Given 9 crystals that contain oxygen, we look for one whose density equals 2.751 g/cm³ within 0.200 g/cm³, calculating candidates one by one with MACE-MPA-0 in MACE 0.3.16.

The candidates and their known mean atomic masses:

| candidate | mean atomic mass (u) |
|---|---|
| Sr2SnPbO6 (C2/m) | 60 |
| Nb3WO8 (P2/m) | 49 |
| Hf2NbWO8 (P1) | 63 |
| Zr2HfSnO8 (Pmm2) | 51 |
| Sr2TaSnO6 (P4/mmm) | 57 |
| NaSr3BiO6 (R-3c) | 54 |
| K3LiCr2O8 (P-3m1) | 25 |
| Zn4CuO5 (Imm2) | 41 |
| HfTiSn2O8 (P3m1) | 49 |

Earlier results for crystals that contain oxygen show that those with a higher mean atomic mass mostly have a higher density. This guides the choice of the next candidate.

We begin with Sr2SnPbO6 and obtain 6.795 g/cm³. This result is too high. A crystal with a lower mean atomic mass is tried next. That is Zn4CuO5, with a mean atomic mass of 41 u. It gives 5.440 g/cm³. The result exceeds the target. We therefore choose K3LiCr2O8, whose mean atomic mass is lower (25 u), and obtain 2.681 g/cm³. The search therefore ends with this crystal.